A search of crystals that contain aluminium by volume per atom

Among 10 crystals that contain aluminium, I searched for one with a volume per atom of 10.88 Å³, within 0.30 Å³. The calculations used MACE-MPA-0 in MACE 0.3.16, one candidate per run. This table lists the known mean atomic mass of every candidate.

\begin{tabular}{lrr}
\hline
candidate & structure & mean atomic mass (u) \\
\hline
Al3Ga2InN6 & P31m & 34.9 \\
BaTiAl2O6 & R32 & 33.5 \\
Sc2AlGaO6 & P-6m2 & 28.3 \\
Hf3V2Al3 & P6\_3/mcm & 89.8 \\
Al2O3 & C2/m & 20.4 \\
Mn2AlInCo4 & R-3m & 60.9 \\
Al5Ni2Ru3 & P2/m & 55.6 \\
AlBiO3 & R3c & 56.8 \\
GaAlSb2 & P-4m2 & 85.1 \\
Ti6AlInC2 & P4/mmm & 45.3 \\
\hline
\end{tabular}

Earlier results for crystals that contain aluminium show that those with a higher mean atomic mass mostly have a larger volume per atom. I used that to choose among the candidates.

The search began with GaAlSb2. That gives 29.84 Å³. The result is above the target. I moved to a crystal with a lower mean atomic mass, Al2O3 with 20.4 u. It comes out at 9.66 Å³. Joining the last two results with a straight line, the target falls at a mean atomic mass of about 24.3 u. Of the remaining crystals, Sc2AlGaO6 is closest, at 28.3 u. It gives 10.99 Å³. This is the one. The search among the crystals stops here.